Which of 12 crystals with the fcc structure has an elastic constant C44 of 176 GPa, within 6 GPa, is determined by calculating the elastic constant C44 for one candidate at a time with SevenNet-l3i5 in SevenNet. For each candidate, the volume per atom has been obtained in earlier calculations. The values are as follows.

```
candidate,volume per atom (Å³)
Al,16.469
Sr,54.790
Fe,10.658
Re,15.120
Au,18.130
Pd,15.462
Ir,14.557
Tc,14.644
Th,32.116
Cu,11.791
Ca,42.275
Li,20.119
```

A trend is known from earlier results for crystals with the fcc structure: a larger volume per atom mostly goes with a lower elastic constant C44. It is applied here to guide the choice.

Calculation of the first candidate, Au, yields 9 GPa. A smaller volume per atom is sought because the last value is too low. The candidate Fe (10.658 Å³) is taken and gives 174 GPa. The target of 176 GPa is met, so this is the crystal that was looked for.